### Setting the mean nearest-neighbour distance of WSi2 (P6_222) by varying the strain along [0001] under uniaxial stress

At what strain along [0001] under uniaxial stress does the mean nearest-neighbour distance of WSi2 (P6_222) reach 2.56 Å, to within 0.01 Å? We answer this with PET-OMat-S calculations in UPET. Since calculations could be done at -1, 0, +1 and +2 % only, the question must be answered among these values.

Starting at 0 %, we find 2.58 Å. With the value too high, the relevant fact is that stretching a crystal usually moves its atoms apart. Accordingly the next run uses -1 %, giving 2.56 Å. We have thus reached 2.56 Å within the tolerance, and the search finishes here.